### MnGeO3 (R3c): choosing the pressure to reach a target mean nearest-neighbour distance

The target is a mean nearest-neighbour distance of 1.922 Å for MnGeO3 (R3c), with a tolerance of 0.001 Å. We vary the pressure and calculate each setting with PET-OMat-S in UPET. We can run the calculation at 0, 2.5, 5, 7.5 and 10 GPa, and at no other setting.

The first run, at 0 GPa, gives 1.942 Å.

The result so far is too high, and pressure usually brings the atoms closer together. On that basis the search continues with 5 GPa, which returns 1.928 Å.

The last two points, joined by a straight line, suggest about 7.1 GPa. We take the nearest available setting, 7.5 GPa, which gives 1.922 Å.

This meets the target of 1.922 Å within the tolerance, so no further runs are needed.